# Target longitudinal speed of sound: candidates from crystals of space group P-6

We are looking for a crystal with a longitudinal speed of sound of 4.5 km/s, give or take 0.1 km/s, among 14 crystals of space group P-6. Each candidate is calculated in turn with PET-MAD-S 1.6, using UPET.

Earlier calculations give the following values of mean nearest-neighbour distance for the candidates.

| candidate | mean nearest-neighbour distance (Å) |
|---|---|
| Ta2NbN3 | 2.0734 |
| Ca6Ag6SbAsP4 | 2.7996 |
| Ca3Ag3BiP2 | 2.8287 |
| Ta2NbV3N6 | 1.9708 |
| GaPt6SiGe | 2.4803 |
| TaNbP2 | 2.4414 |
| Ca3Ag3SbP2 | 2.8141 |
| HfWN2 | 2.0933 |
| TaNbVN3 | 2.0628 |
| Hf3Rh3SiGe2 | 2.5620 |
| Ta5VN6 | 2.0648 |
| Ca3Ag3As2P | 2.7995 |
| TaVC2 | 2.0874 |
| NbVN2 | 1.9635 |

Previous results suggest that, for crystals of space group P-6, the longitudinal speed of sound is mostly lower where the mean nearest-neighbour distance is larger. Candidates are picked with this in mind. The first candidate is TaVC2, and its longitudinal speed of sound comes out as 6.4 km/s. That is too high, so a crystal with a larger mean nearest-neighbour distance is next: Hf3Rh3SiGe2, whose mean nearest-neighbour distance is 2.5620 Å. It gives 4.8 km/s. Too high. Moving to a larger mean nearest-neighbour distance, we try Ca3Ag3As2P (2.7995 Å), which gives 4.7 km/s. Since that is too high, Ca3Ag3BiP2 is run next for its larger mean nearest-neighbour distance (2.8287 Å). It gives 4.2 km/s. That is too low, so a crystal with a smaller mean nearest-neighbour distance is next: Ca6Ag6SbAsP4, whose mean nearest-neighbour distance is 2.7996 Å. It gives 4.7 km/s. Above target, hence a candidate with a larger mean nearest-neighbour distance: Ca3Ag3SbP2, with 2.8141 Å, giving 4.5 km/s. That matches the target of 4.5 km/s. Search closed after six runs.